Which of 9 crystals of space group Pnnm that contain sulfur has a density of 4.969 g/cm³, to within 0.100 g/cm³? To answer this, the density is calculated for one candidate at a time, with PBEsol in VASP. As a guide, the table below shows the mean atomic mass of each candidate, known beforehand.

| candidate | mean atomic mass (u) |
|---|---|
| GaS | 50.9 |
| Ba2SO | 80.7 |
| MnS2 | 39.7 |
| FeS2 | 40.0 |
| AlS | 29.5 |
| LaAuS2 | 100.0 |
| InS | 73.4 |
| RuS2 | 55.1 |
| OsS2 | 84.8 |

Since earlier results for crystals of space group Pnnm that contain sulfur show the density mostly to be higher when the mean atomic mass is higher, the candidates are chosen with this in mind.

We start with InS. Its density is 5.276 g/cm³. Since the value exceeds the target, the next candidate should have a lower mean atomic mass. This is RuS2, at 55.1 u, which yields 6.103 g/cm³. Contrary to the rule of thumb, RuS2 takes us further from the target. Clearly mean atomic mass is not the only factor, and we continue. As the result lies above the target, the next choice is FeS2, with a lower mean atomic mass of 40.0 u. It gives 5.103 g/cm³. Assuming a straight line through the last two results gives an estimated mean atomic mass of 38.0 u. Of the candidates still open, MnS2, with 39.7 u, is closest. It gives 4.913 g/cm³. Since this agrees with 4.969 g/cm³, the crystal sought has been found, after four runs.